The biaxial strain in the (001) plane required for the in-plane stress of K2SnBr6 (P4/mnc) to reach 0.20 GPa, within a tolerance of 0.03 GPa, is located by a series of PBE runs in VASP 6.6.1. No settings other than -2.4, -1.2, +1.2 and +2.4 % were available for the calculations.

At -1.2 %, a value of -0.15 GPa is obtained.

The value obtained so far was too low. Since more stretching needs more tensile stress, the search was moved to +2.4 %, where 0.22 GPa was obtained.

The target of 0.20 GPa is thus met within the tolerance, and no further runs were required.